Question: at which pressure does the lattice parameter a of Cd4TeSeS2 (Pm) reach 6.975 Å, within 0.004 Å? Answered by calculations with Stillinger-Weber in LAMMPS 22 Jul 2025. Runs can be set up at 0, 0.5, 1, 1.5 and 2 GPa. Intermediate settings are not possible.

At 0.5 GPa the first run gives 6.984 Å. The value is too high. Pressure usually shortens the lattice parameters, so the search moves to 1.5 GPa, which gives 6.944 Å. Since the target falls between the results at 0.5 GPa and 1.5 GPa, the next run is at 1 GPa. It gives 6.964 Å. The target 6.975 Å falls between the results of the neighbouring settings 0.5 GPa and 1 GPa. Neither is within tolerance. Best available: 0.5 GPa, 6.984 Å. By linear interpolation the target would be reached near 0.73 GPa.